At which pressure does AlGa3O6 (Cm) reach a minimum direct gap of 2.853 eV, within 0.020 eV? We answer this with PBE calculations in SIESTA. The available settings are 0, 2, 4 and 8 GPa, and runs are limited to these.

First, at 0 GPa: 2.439 eV. Since the opening run used a limiting setting and its value was too low, only one side is left to try. Running 2 GPa next gives 2.544 eV. The linear estimate from the last two runs is about 7.9 GPa. At 8 GPa, the nearest setting available, the result is 2.842 eV. That is close enough to the target of 2.853 eV, and the search stops here.